Here we have 11 crystals that contain tungsten. We want one whose volume per atom is 15.64 Å³, give or take 0.20 Å³. The runs use rev-vdW-DF2 in VASP, one candidate at a time.

For each candidate we already know the mean atomic mass:

\begin{tabular}{lrr}
\hline
candidate & structure & mean atomic mass (u) \\
\hline
WSnS4 & Cm & 71.80 \\
W3MoTe8 & Imm2 & 139.02 \\
W3MoTe3SeS4 & Pm & 103.12 \\
NbW3Se8 & Pm & 106.35 \\
WMoTe2Se2 & Cm & 115.49 \\
W3MoSe8 & Pmm2 & 106.60 \\
V2WMoS8 & P-6m2 & 53.18 \\
WSiSb2O8 & Pm & 48.62 \\
WMoSe4 & P-3m1 & 99.28 \\
W3MoSe6S2 & P3m1 & 98.78 \\
W2TeSe3 & Pmn2\_1 & 122.03 \\
\hline
\end{tabular}

Earlier results for crystals that contain tungsten show a pattern. Those with a higher mean atomic mass mostly have a larger volume per atom. We use this to choose the next candidate. The search begins with V2WMoS8, which gives 17.48 Å³. The result is too high. A crystal with a lower mean atomic mass should help. We choose WSiSb2O8, at 48.62 u, and get 15.58 Å³. It is within the tolerance, so the search ends with this crystal.